Which biaxial strain in the (001) plane brings the strain normal to the plane of Ba2LaTaO6 (C2/m) to 2.160 %? We accept anything within 0.200 %. To find out, we run PBEsol in VASP. There are runs at -2, -1, +1 and +2 %. Those are the only settings we can use.

The first run is at +1 %. It gives −1.006 %. The value came out too low. What we know is that a crystal that is stretched in a plane usually gets thinner across it. So −1 % is the sensible next step. It gives 1.042 %.

Draw a straight line through the last two runs. It hits the target at about −2.1 %. The nearest setting we can use is −2 %, and it gives 2.092 %. This is close enough to 2.160 %. We are done, after three runs.